Among 12 crystals that contain selenium, a crystal with a maximum zone-centre phonon frequency without LO shift of 490 cm⁻¹ (tolerance 4 cm⁻¹) is sought. Each candidate is calculated separately with PBEsol+D3 in SIESTA. Each candidate is listed with its mean atomic mass, which does not need to be calculated.

| candidate | structure | mean atomic mass (u) |
|---|---|---|
| Mg4TeSe3 | P-43m | 57.72 |
| In2SeS | R3m | 85.17 |
| GaIn3Se4 | P3m1 | 91.26 |
| InSe | R3m | 96.90 |
| In2SeS | P6_3mc | 85.17 |
| Zn2TeSe | Pmn2_1 | 84.33 |
| Hg4TeSe3 | P-43m | 145.86 |
| Al2SeS | R3m | 41.25 |
| SrMgSe2 | R-3m | 67.47 |
| ZnCdSe2 | P3m1 | 83.93 |
| Zn6Te3SeS2 | P31m | 76.51 |
| CdHgSeS | P3m1 | 106.01 |

In earlier results for crystals that contain selenium, crystals with a higher mean atomic mass mostly had a lower maximum zone-centre phonon frequency without LO shift, and this is used to direct the search.

Run 1, CdHgSeS: 283 cm⁻¹.

The value is too low. Mg4TeSe3, with its lower mean atomic mass of 57.72 u, is calculated next and yields 333 cm⁻¹.

Below target. Selecting a lower mean atomic mass: Al2SeS, mean atomic mass 41.25 u, result 489 cm⁻¹.

The search is complete: the crystal sought has been identified after three runs.